The question addressed is which of 16 crystals of three elements has a maximum zone-centre phonon frequency without LO shift of 231.45 cm⁻¹, within 20.00 cm⁻¹. The maximum zone-centre phonon frequency without LO shift is calculated one candidate at a time with SevenNet-l3i5+D3(BJ) in SevenNet. Below, the candidates are listed together with their volume per atom, known from earlier calculations.

\begin{tabular}{lr}
\hline
candidate & volume per atom (Å³) \\
\hline
Li3AgCl4 (R-3m) & 17.28 \\
Na3Ag2Cl5 (C2/m) & 21.53 \\
NaAlS2 (I4\_1/amd) & 17.56 \\
HgCdSe2 (P-4m2) & 29.20 \\
Na3AsSe3 (R3c) & 23.88 \\
YSc4N5 (R-3m) & 11.82 \\
SnSiO3 (Cm) & 12.68 \\
Y3AlO6 (R3) & 12.73 \\
Mg4CdO5 (Immm) & 10.24 \\
TiPtS4 (P2/m) & 18.17 \\
SnSiO4 (Cmmm) & 9.97 \\
Sn4Se5S3 (Cm) & 24.86 \\
AlAsO3 (R3m) & 11.29 \\
ScAlO3 (Cm) & 11.01 \\
YScF6 (P-3m1) & 13.53 \\
Na3SbO4 (I-43m) & 13.31 \\
\hline
\end{tabular}

The selection is guided by a trend seen in earlier results for crystals of three elements: where the volume per atom is larger, the maximum zone-centre phonon frequency without LO shift is mostly lower. A first calculation was made for NaAlS2, giving 489.46 cm⁻¹. The last result lies above the target, which points to a crystal with a larger volume per atom. Na3AsSe3, at 23.88 Å³, produces 225.47 cm⁻¹. This crystal is therefore taken to be the one sought, and the search is concluded after two runs.